Finding the pressure that gives NbN (WC type) a chosen lattice parameter a

Using PBEsol in VASP 6.6.1, I searched for the pressure at which NbN (WC type) has a lattice parameter a of 2.9245 Å, with a tolerance of 0.0007 Å. It should be said that runs could only be carried out at 0, 1.5, 3 and 4.5 GPa, and no intermediate settings were considered.

Starting at 0 GPa gives a value of 2.9338 Å.

It is known that pressure usually shortens the lattice parameters. As the result up to this point was too high, this pointed towards 3 GPa, which gave 2.9246 Å.

As this falls within the tolerance, no further runs were needed.